Which of 13 crystals of space group C2/m that contain carbon has a maximum zone-centre phonon frequency without LO shift of 614.28 cm⁻¹, within 9.00 cm⁻¹? The maximum zone-centre phonon frequency without LO shift is calculated with MACE-MPA-0 in MACE, one candidate at a time. The following table shows the mean nearest-neighbour distance of each candidate. These values come from earlier calculations.

```json
[
  {"candidate": "ZrHf5C6", "mean nearest-neighbour distance (Å)": 2.323},
  {"candidate": "Mo6C5", "mean nearest-neighbour distance (Å)": 2.043},
  {"candidate": "KLaC2O6", "mean nearest-neighbour distance (Å)": 1.571},
  {"candidate": "HfTa3C4", "mean nearest-neighbour distance (Å)": 2.239},
  {"candidate": "Ti6CN5", "mean nearest-neighbour distance (Å)": 2.111},
  {"candidate": "Hf5NbC6", "mean nearest-neighbour distance (Å)": 2.300},
  {"candidate": "Zr6CN5", "mean nearest-neighbour distance (Å)": 2.296},
  {"candidate": "Ta3Nb4C7", "mean nearest-neighbour distance (Å)": 2.234},
  {"candidate": "Pb6C5", "mean nearest-neighbour distance (Å)": 2.479},
  {"candidate": "Hf2TiWC4", "mean nearest-neighbour distance (Å)": 2.220},
  {"candidate": "TaNb4C5", "mean nearest-neighbour distance (Å)": 2.235},
  {"candidate": "Hf6CN5", "mean nearest-neighbour distance (Å)": 2.254},
  {"candidate": "TaWSiC", "mean nearest-neighbour distance (Å)": 2.240}
]
```

The choice of candidates draws on a trend seen in crystals of space group C2/m that contain carbon. There, a larger mean nearest-neighbour distance mostly goes with a lower maximum zone-centre phonon frequency without LO shift. The first calculation is for HfTa3C4. It yields 702.02 cm⁻¹. That is too high, so the next candidate should have a larger mean nearest-neighbour distance. The choice is ZrHf5C6, whose mean nearest-neighbour distance is 2.323 Å. It gives 648.60 cm⁻¹. The result is too high. The next pick is Pb6C5, with a larger mean nearest-neighbour distance of 2.479 Å. It returns 355.07 cm⁻¹. What the search needed was a crystal with a mean nearest-neighbour distance between 2.323 Å and 2.479 Å. Both the results so far and the rule guiding the search point to that range. Among the candidates not yet tried, none lies inside it. ZrHf5C6 came nearest, with 648.60 cm⁻¹.